### Adjusting the biaxial strain in the (001) plane to obtain the required band gap in TaNbO5 (Cm)

This section determines, by HSE06@PBE calculations in GPAW, the biaxial strain in the (001) plane that brings the band gap of TaNbO5 (Cm) to 4.88 eV with a tolerance of 0.01 eV. Prior to these calculations, all structures had been relaxed using r2SCAN. It should be borne in mind that the workflow permits runs at -2.25, -1.5, -0.75 and 0 % alone.

The first run, at 0 %, gives 4.66 eV. Next is −1.5 %, which gives 4.82 eV. It was chosen because the first run, at an extreme of the range, gave a value below the target, so only one side of the range was left to search. On a linear estimate from the two most recent runs, the target lies near −2.06 %. A run at −2.25 %, the nearest available setting, gives 4.88 eV. This is within tolerance of the target, so the search ends here.